Problem: which of 9 crystals that contain indium has a bulk modulus of 147 GPa, within 4 GPa? We calculate the bulk modulus one candidate at a time, with RPBE in SIESTA.

We already know the volume per atom for every candidate from earlier calculations. They are collected in the following table.

| candidate | structure | volume per atom (Å³) |
|---|---|---|
| Sr3In | Fm-3m | 41.933 |
| GaInSbAs | Pmm2 | 31.386 |
| AlGaInP3 | P3m1 | 23.395 |
| AlInBi2 | Pmmm | 29.648 |
| Sc3InN4 | P4/mmm | 12.226 |
| GaInCu2O4 | P-3m1 | 13.419 |
| In3AsP2 | Imm2 | 28.715 |
| In2AsP | P3m1 | 29.141 |
| ScInO3 | R32 | 13.043 |

Earlier results give us a guide for crystals that contain indium. In them, the volume per atom and the bulk modulus mostly move in opposite directions. So a larger volume per atom points to a lower bulk modulus. The search begins with GaInCu2O4, which gives 111 GPa. The result falls short of the target. The next candidate should have a smaller volume per atom. We take Sc3InN4, whose volume per atom is 12.226 Å³, and obtain 170 GPa. The last result lies above the target. We pick ScInO3, since its volume per atom of 13.043 Å³ is larger. Its result is 147 GPa. This is within the tolerance. So this crystal is the one we were looking for.